Finding a target band gap among crystals that contain tellurium

The task is to find, among 9 crystals that contain tellurium, a crystal with a band gap of 2.750 eV, within 0.060 eV. Candidates are calculated one after another with DD-RSH-CAM in VASP. The crystal structures had been relaxed with r2SCAN before these calculations. The table below lists the candidates together with their mean atomic mass, which is already known.

| candidate | structure | mean atomic mass (u) |
|---|---|---|
| LiBiTe2 | R-3m | 118 |
| Cd4TeSe3 | P-43m | 102 |
| GaInTeS2 | Cc | 75 |
| In2TeS2 | I4_1md | 84 |
| MgHgTe2 | I-42d | 120 |
| Al3CuAs2Te2 | P-4m2 | 69 |
| Zn2AlCuTe4 | I-42m | 91 |
| Cd4Te3Se | P-43m | 114 |
| CsBiTe2 | R-3m | 149 |

Among crystals that contain tellurium, a higher mean atomic mass has mostly been found together with a smaller band gap in earlier results. The search makes use of this. The calculation for GaInTeS2, the first candidate, yields 2.997 eV. This is too high, so a crystal with a higher mean atomic mass is chosen next: Zn2AlCuTe4, with a mean atomic mass of 91 u. It gives 2.442 eV. According to a straight line through the last two points, the target lies at a mean atomic mass of about 82 u. The remaining candidate closest to this is In2TeS2 (84 u), giving 2.923 eV. The search is therefore concluded without a crystal that meets the target of 2.750 eV. On the evidence collected and by the search rule, the mean atomic mass of the wanted crystal should lie between 84 u and 91 u. No candidate that has not yet been computed lies in this range. Of the crystals examined, In2TeS2 came closest, with 2.923 eV.